For SiGe3 (P3m1), the aim is a mean nearest-neighbour distance of 2.4826 Å within 0.0020 Å. The biaxial strain in the (0001) plane is varied, and each setting is calculated with PBE in CP2K. The calculations are restricted to the following settings: 0, +1, +2 and +3 %.

We begin at 0 %, which yields 2.4517 Å. Because stretching a crystal usually moves its atoms apart, a result that is too low tells us which side of the range to try next. We therefore choose +1 % and obtain 2.4619 Å. A straight line through the last two runs reaches the target at about +3.0 %. The nearest available setting is +3 %, which gives 2.4820 Å. This is within the tolerance of the target, so the search ends here.